Target: a basal-plane phonon-limited resistivity at 300 K of 17.4 μΩ cm for Ti2AlN (P6_3/mmc), with a tolerance of 0.2 μΩ cm. The setting to vary is the biaxial strain in the (0001) plane, and the calculations use PBEsol in the unnamed code. We can only run the calculations at -2.4, -1.2, 0, +1.2 and +2.4 %.

At 0 %, the first result is 16.6 μΩ cm. That is too low. One run does not show which way to go, so a second run follows at −2.4 %. It gives 14.7 μΩ cm. A straight line through the last two runs reaches the target at about +1.0 %. The nearest available setting is +1.2 %, which gives 17.0 μΩ cm. The step helped but was too small. A run further along, at +2.4 %, gives 18.2 μΩ cm. Neither +1.2 % nor +2.4 % gives a result within the tolerance, although the target of 17.4 μΩ cm lies between them and they are neighbours. The better of the two is +1.2 % with 17.0 μΩ cm. A straight line through both results crosses the target near +1.6 %.